A crystal with a given maximum zone-centre phonon frequency without LO shift among crystals of space group I-4m2

Calculations with PET-MAD-S 1.6 in UPET 0.3.1 are run on 12 crystals of space group I-4m2, one after the other, until one has a maximum zone-centre phonon frequency without LO shift of 476 cm⁻¹ within 10 cm⁻¹. For each candidate, the mean nearest-neighbour distance from earlier calculations is shown in the table.

| candidate | mean nearest-neighbour distance (Å) |
|---|---|
| RbCd2AsS | 2.67 |
| SrZnAu5 | 2.81 |
| SnSb2Te2S2 | 2.86 |
| AlCuAg2 | 2.76 |
| Mg3Hg2S5 | 2.49 |
| MgZnGa | 2.59 |
| MgScSe2I | 2.67 |
| Ga2InB2As5 | 2.29 |
| Al3Ga2Sb5 | 2.67 |
| VWC | 2.01 |
| AlGa4As5 | 2.46 |
| Si5Sn | 2.41 |

For crystals of space group I-4m2, a larger mean nearest-neighbour distance mostly goes with a lower maximum zone-centre phonon frequency without LO shift. The choice of candidate follows this. First candidate: Mg3Hg2S5. Result: 382 cm⁻¹. The result falls short of the target. We move to Si5Sn, with a smaller mean nearest-neighbour distance of 2.41 Å, and get 483 cm⁻¹. That is within the tolerance, so this crystal is the one sought. The search took two runs.